At which strain along [110] under uniaxial stress does the minimum direct gap of CeO2 (fluorite) reach 14.258 eV, within 0.006 eV? This was determined by Hartree-Fock calculations in VASP. All calculations start from structures relaxed with r2SCAN. Only the following settings can be computed: 0, +0.8, +1.6 and +2.4 %.

Starting at +1.6 %, the calculation returns 14.174 eV. Being below the target, the first value does not by itself indicate how to proceed, so +2.4 % is tried next and gives 14.136 eV. A straight line through the last two runs reaches the target at about -0.17 %. The nearest available setting, 0 %, gives 14.255 eV. This result is close enough to the target, within the stated tolerance, and the search ends at this point.